**A target formation energy among crystals that contain tantalum**

The question is which of 8 crystals that contain tantalum has a formation energy of −0.477 eV/atom, within 0.020 eV/atom. The formation energy is calculated with rVV10 in VASP, one candidate at a time.

For reference, the table gives the mean nearest-neighbour distance of all candidates. The numbers are from earlier calculations.

```
candidate    structure  mean nearest-neighbour distance (Å)
TaNbSi            P3m1                                2.573
Ti2TaSi4Ge2       C222                                2.589
Ta2Al3Cu          R-3m                                2.639
TaW2CN2          P-6m2                                2.227
TaNbC             P3m1                                2.216
Ta2Al3Co          R-3m                                2.617
TaReMoP3          Amm2                                2.492
TaW7             P-4m2                                2.644
```

The choice of candidate relies on earlier results for crystals that contain tantalum. In those results, the formation energy is mostly higher where the mean nearest-neighbour distance is larger.

First, Ti2TaSi4Ge2 is calculated. It gives −0.314 eV/atom.

This lies above the target. Next is TaReMoP3, whose mean nearest-neighbour distance is smaller, at 2.492 Å. Its result is −0.464 eV/atom.

The result is within the tolerance of the target. This crystal is the answer, found after two runs.